Band gap of crystals that contain nitrogen: search for a target value

This section searches 10 crystals that contain nitrogen for a band gap of 2.520 eV, within 0.100 eV. Calculations are done individually with CP2K, using PBE+D4.

Values of mean nearest-neighbour distance for each candidate, from earlier calculations, are listed below.

| candidate | mean nearest-neighbour distance (Å) |
|---|---|
| Ba2CaBiN (P4/mmm) | 2.865 |
| LiNO3 (R-3c) | 1.451 |
| GaB2SbN2 (Cm) | 1.687 |
| P3N5 (Imm2) | 1.673 |
| Sr2BrN (R-3m) | 2.786 |
| Si2N2O (Cmc2_1) | 1.672 |
| AlGa2In3N6 (P31m) | 1.973 |
| In3AsN2 (Imm2) | 2.258 |
| AlGaSbN (R3m) | 2.114 |
| NaNO2 (Imm2) | 1.576 |

The selection uses a trend from earlier results for crystals that contain nitrogen: where the mean nearest-neighbour distance is larger, the band gap is mostly smaller. The search starts with Si2N2O, which gives 5.865 eV. The result exceeds the target. The next candidate has a larger mean nearest-neighbour distance: In3AsN2 (2.258 Å), which gives 0.000 eV. A straight line through the last two results puts the target at a mean nearest-neighbour distance of about 2.006 Å. Of the remaining candidates, AlGa2In3N6 comes nearest (1.973 Å), and it gives 0.530 eV. The result falls short of the target. The next candidate has a smaller mean nearest-neighbour distance: P3N5 (1.673 Å), which gives 2.574 eV. This crystal is the one sought, and the search ends.